For Hf4Tl3 (P6/mmm), I searched for the share of Tl replaced by Sn that gives a density of states near the Fermi level of 0.377 states/eV per atom within 0.010 states/eV per atom, using calculations with PBE in FLEUR MaX-R8.1. The crystal structures used here had already been relaxed with PBEsol. Runs were possible only at 0, 33.3, 66.7 and 100 %, so I had to choose from these values.

I started at 100 % and got 0.610 states/eV per atom. I began with the extreme setting, but the value it gave was too high. All remaining settings lay on one side of it. With 33.3 % I obtained 0.440 states/eV per atom. A linear estimate from the last two runs put the target at about 9 %. I could not use that value exactly, so I ran 0 % instead and obtained 0.378 states/eV per atom. Since this lies within the tolerance, I took it as the final result and stopped.